The aim was to find which of 14 crystals that contain silver had a volume per atom of 16.73 Å³, within 0.50 Å³. The volume per atom was calculated with LDA in CP2K for one candidate at a time.

Values of the mean atomic mass, already known for every candidate, are given in the table below.

```
candidate     structure  mean atomic mass (u)
AgSn4             P-6m2                 116.5
NiAg2Sn              Pm                  98.3
Cu2AgSn           P-6m2                  88.4
Ga4Ag             P-6m2                  77.4
MgAgP      half-Heusler                  54.4
Ag3SnP7          P2_1/m                  59.9
AlCoAg2            P3m1                  75.4
Al4Ni3Ag           Cmmm                  49.0
In2Ag2Si             Cm                  94.7
Al3Ag              Cmmm                  47.2
AgSn              P-3m1                 113.3
InAgO2           P4/mmm                  63.7
YInAg2Se4           I-4                  91.9
Ti2InAgO6         I-42m                  41.4
```

Among crystals that contain silver, a higher mean atomic mass had been found mostly to go with a larger volume per atom in earlier results. The search made use of this trend.

1. The first candidate was Al4Ni3Ag, whose volume per atom came out as 12.26 Å³.
2. To raise the result, a candidate with a higher mean atomic mass was selected, namely AlCoAg2 (75.4 u). It gave 14.23 Å³.
3. A straight line through the last two results put the target at a mean atomic mass of about 108.9 u. Of the candidates left, AgSn came nearest, at 113.3 u, and it gave 21.02 Å³.
4. A linear estimate based on the last two results gave a mean atomic mass of about 89.4 u. The candidate Cu2AgSn, with 88.4 u, was closest and resulted in 16.93 Å³.

This crystal matched the target of 16.73 Å³, and the search ended after four runs.